# ZnCdCu4Sn2S8 (P-42m): the biaxial strain in the (001) plane for a given strain normal to the plane

At which biaxial strain in the (001) plane does the strain normal to the plane of ZnCdCu4Sn2S8 (P-42m) reach 1.28 %, within 0.10 %? Calculations with PBEsol in VASP answer this. The available settings are limited to -1, -0.5, +0.5 and +1 %.

The search starts at +1 %. The result is −1.32 %. So far the value is too low. It is known that a crystal that is stretched in a plane usually gets thinner across it. This points to −0.5 % as the next setting. The result is 0.65 %. By a straight line through the last two results, the target lies at about −0.98 %. The nearest setting available is −1 %. There the result is 1.29 %. This meets the target of 1.28 %. The search took three runs.